### Picking one of the crystals that contain copper by its mean nearest-neighbour distance

We search 10 crystals that contain copper for a mean nearest-neighbour distance of 2.778 Å, allowing 0.030 Å either way. One candidate at a time, the mean nearest-neighbour distance is calculated with PBEsol in Quantum ESPRESSO. The mean atomic mass of the candidates is already available and is listed here.

\begin{tabular}{lrr}
\hline
candidate & structure & mean atomic mass (u) \\
\hline
Ga3CuP2Te2 & P-4m2 & 74 \\
In2Cu & Cmmm & 98 \\
Al5NiCuRu3 & Pm & 56 \\
LiCu7O4 & C2/m & 43 \\
TiCoCuPt & Pmmm & 91 \\
CuAgSb2O4 & Pmn2\_1 & 60 \\
Cr2AlCuSe6 & R3 & 67 \\
NbCu & CsCl type & 78 \\
CuAgSb2Se4 & Pmn2\_1 & 91 \\
Cu5Au3O4 & C2 & 81 \\
\hline
\end{tabular}

Earlier results show that, for crystals that contain copper, the mean nearest-neighbour distance is mostly larger where the mean atomic mass is higher. This is the rule we use to pick candidates.

Starting with Ga3CuP2Te2, we find a mean nearest-neighbour distance of 2.435 Å.

That is too low, so next we take a crystal with a higher mean atomic mass: TiCoCuPt, whose mean atomic mass is 91 u. It gives 2.553 Å.

Too low. The next candidate should have a higher mean atomic mass, so we pick In2Cu, with 98 u, and get 2.789 Å.

This is the crystal that meets the target, found after three runs.